## Finding the pressure at which ZnNi2Ge (Heusler) reaches a target Fermi velocity

At what pressure is the Fermi velocity of ZnNi2Ge (Heusler) 6.743 ×10⁵ m/s, to within 0.020 ×10⁵ m/s? We find out with PBEsol calculations in VASP. Runs are possible only at 0, 1.5, 3 and 6 GPa.

Starting at 3 GPa, the calculation returns 6.590 ×10⁵ m/s. The result falls short of the target. With one run the direction is unknown, so the next run uses 0 GPa, which gives 6.419 ×10⁵ m/s.

A straight line through the last two results puts the target at roughly 5.7 GPa. At 6 GPa, the nearest setting available, the value is 6.731 ×10⁵ m/s. This lies within the tolerance, so the search ends after three runs.

This table collects the runs described above and keeps their original order.

| pressure (GPa) | mean Fermi velocity (×10⁵ m/s) |
|---|---|
| 3 | 6.590 |
| 0 | 6.419 |
| 6 | 6.731 |